We look for the strain along [0001] under uniaxial stress that brings the Fermi velocity of PdTe (NiAs type) to 5.678 ×10⁵ m/s, within 0.006 ×10⁵ m/s, using PBE+SOC calculations in FLEUR MaX-R8.1. All calculations use structures relaxed earlier with PBEsol. The accessible settings are limited to -3.6, -2.4, -1.2 and 0 %.

First run: 0 %, giving 5.556 ×10⁵ m/s. The value from the first run, taken at an end of the range, is too low. This leaves the settings on one side only, and -1.2 % comes next, giving 5.611 ×10⁵ m/s. By a straight line through the last two points, the target lies at about -2.7 %. -2.4 % is nearest and gives 5.646 ×10⁵ m/s. A straight line through the last two runs reaches the target at about -3.5 %. The nearest available setting is -3.6 %, which gives 5.681 ×10⁵ m/s. The run at -3.6 % gives 5.681 ×10⁵ m/s and meets the target. In all, four runs were needed.